Finding the biaxial strain in its plane that gives Sc2TeSe2 (single layer) a target film height

This page tracks a search for the biaxial strain in its plane that brings the film height of Sc2TeSe2 (single layer) to 6.272 Å within 0.010 Å, with each run done in the unnamed code at the PBEsol level. Because runs can only be done at 0, +1.2, +2.4 and +3.6 %, the question has to be settled at one of these settings.

The search begins at 0 %, where the value is 6.435 Å. Since the extreme setting we began with gave a value that was too high, the search could only proceed in one direction. Running +2.4 % next gave 6.266 Å. The result is within the tolerance, which completes the search after two runs.